For ZnSiN2 (P3m1), we searched for the share of Zn replaced by Mg at which the Young's modulus equals 228 GPa to within 2 GPa, using PET-OMAD-S as implemented in UPET. Only the settings 0, 33.3, 66.7 and 100 % are accessible in these calculations.

At 66.7 %, the first calculation yields 225 GPa.
The value is below the target. Since one run alone cannot tell us which way to go, we tried 0 % next and obtained 248 GPa.
The results at 0 % and 66.7 % bracket the target. A run at 33.3 %, in between, yields 233 GPa.
The target of 228 GPa lies between the results for the neighbouring settings 33.3 % and 66.7 %, but neither result is within the tolerance. The closest is 66.7 %, with 225 GPa. A straight line between the two results reaches the target at about 54 %.